Candidates for a given maximum zone-centre phonon frequency without LO shift among crystals of space group P-3m1

It is to be found which of 10 crystals of space group P-3m1 reaches a maximum zone-centre phonon frequency without LO shift of 299.64 cm⁻¹ to within 20.00 cm⁻¹. For this, PET-OMAD-S calculations in UPET are run on one candidate at a time. The following table gives the mean atomic mass, already known, for each candidate.

| candidate | mean atomic mass (u) |
|---|---|
| Ga2PdSi2 | 60.4 |
| ZrMo3N4 | 54.4 |
| Si5C | 25.4 |
| Ge3Sn | 84.1 |
| Mg2PbSe2S | 74.3 |
| ScAlN2 | 25.0 |
| AuPdSn2 | 135.2 |
| Ba2NiPtSe6 | 100.2 |
| Cd3TeSe2 | 103.8 |
| Ga3Pt2 | 119.9 |

Among crystals of space group P-3m1, a higher mean atomic mass has mostly been found together with a lower maximum zone-centre phonon frequency without LO shift in earlier results. The choice of the next candidate is guided by this.

A first calculation was made for Ba2NiPtSe6, giving 241.30 cm⁻¹.

Since the result was too low, Ge3Sn was chosen next for its lower mean atomic mass of 84.1 u. A value of 264.47 cm⁻¹ was obtained.

The linear estimate based on the last two results is a mean atomic mass of about 59.7 u. Since Ga2PdSi2, with 60.4 u, comes nearest among the remaining candidates, it was chosen, and 428.74 cm⁻¹ was found.

From a straight line through the last two points, the target is expected at a mean atomic mass of about 79.0 u. The run was made for Mg2PbSe2S, whose mean atomic mass of 74.3 u is closest, giving 303.07 cm⁻¹.

Since this crystal meets the target, it is taken as the result of the search, which required four runs.